Reaching a set band gap in KGaSe2 (I-42d) by adjusting the biaxial strain in the (001) plane

At which biaxial strain in the (001) plane does the band gap of KGaSe2 (I-42d) come to 2.17 eV, within 0.01 eV? Calculations with r2SCAN in GPAW answer this. No values are stored for settings other than 0, +0.8, +1.6 and +2.4 %.

A first calculation at 0 % yields 2.32 eV. Starting from an end of the range produced a value that was too high, so all remaining candidates lie on one side. Next in line is +1.6 %, with a result of 2.16 eV.

That result is close enough to 2.17 eV, and the search stops after two runs. Between the runs, an interpolation places exactly 2.17 eV at about +1.500 %.